At which biaxial strain in the (001) plane does the in-plane stress of MgAlGaO4 (Imma) come to 1.967 GPa, within a tolerance of 0.400 GPa? To answer this, a series of PBE calculations was run in VASP. Calculations are available only at -2, -1, +1 and +2 %, so the answer can be given only in terms of these settings.

The first run, at -2 %, gives -4.701 GPa. It is established that more stretching needs more tensile stress. As the value found up to this point is too low, the search continued at +1 %, where the calculation gave 2.083 GPa.

This falls within the tolerance around the target of 1.967 GPa, so the search closes after two runs. Between the runs already made, the value of exactly 1.967 GPa would be reached at roughly +0.95 %, according to an interpolation.